A search among point defects in crystals that contain tin for a chosen change in volume per atom

I searched 12 point defects in crystals that contain tin for a change in volume per atom of −1.3 %, allowing 0.2 %. The calculations were made with PBE+D3(BJ) in VASP 6.6.1, one candidate after another. Earlier calculations provide the distance to the site's neighbours for all of the candidates, which I list here.

```json
[
  {"candidate": "Sn2Te2SeS", "crystal structure": "P3m1", "defect": "Bi-doped, cell of 24 atoms", "mean distance to neighbours (Å)": 2.972},
  {"candidate": "HfSn3Se8", "crystal structure": "P2/m", "defect": "Te-doped, cell of 24 atoms", "mean distance to neighbours (Å)": 2.908},
  {"candidate": "MoSnS4", "crystal structure": "P-6m2", "defect": "Bi-doped, −2% biaxial strain in the (0001) plane, cell of 24 atoms", "mean distance to neighbours (Å)": 2.649},
  {"candidate": "PtSnS4", "crystal structure": "P2/m", "defect": "25% As, −2.25% biaxial strain in the (001) plane", "mean distance to neighbours (Å)": 2.703},
  {"candidate": "NbSn3Se2S6", "crystal structure": "P-3m1", "defect": "Br-doped, cell of 36 atoms", "mean distance to neighbours (Å)": 2.868},
  {"candidate": "Sn4SeS7", "crystal structure": "Pm", "defect": "7.14% P", "mean distance to neighbours (Å)": 2.602},
  {"candidate": "Ti2Sn3Se5S5", "crystal structure": "P3m1", "defect": "11.1% Sb", "mean distance to neighbours (Å)": 2.710},
  {"candidate": "HfSn2SeS5", "crystal structure": "P3m1", "defect": "5% Sb", "mean distance to neighbours (Å)": 2.931},
  {"candidate": "ZrSn2Se5S", "crystal structure": "P3m1", "defect": "In-doped, cell of 36 atoms", "mean distance to neighbours (Å)": 2.744},
  {"candidate": "ZrSnSe4", "crystal structure": "P2/m", "defect": "I-doped, cell of 24 atoms", "mean distance to neighbours (Å)": 3.038},
  {"candidate": "TiSnS4", "crystal structure": "P3m1", "defect": "In-doped, cell of 24 atoms", "mean distance to neighbours (Å)": 2.580},
  {"candidate": "ZrTi2SnS8", "crystal structure": "C2/m", "defect": "12.5% Cl", "mean distance to neighbours (Å)": 2.676}
]
```

To choose the next candidate, I relied on earlier results for point defects in crystals that contain tin: those with a larger distance to the site's neighbours mostly show a larger change in volume per atom. The first candidate was Te-doped HfSn3Se8, for which the change in volume per atom came out as 1.4 %. That is too high, so I took a crystal with a smaller distance to the site's neighbours next: ZrTi2SnS8 with 12.5% Cl, with a distance to the site's neighbours of 2.676 Å. It gave 1.7 %. The value for ZrTi2SnS8 with 12.5% Cl departed from the target rather than approaching it. The distance to the site's neighbours therefore cannot be all that matters, but the search continued. To bring the value down, the next crystal needed a smaller distance to the site's neighbours. I took In-doped TiSnS4, with 2.580 Å, and the result was −1.3 %. The search can stop here, as this crystal matches the target value, −1.3 %.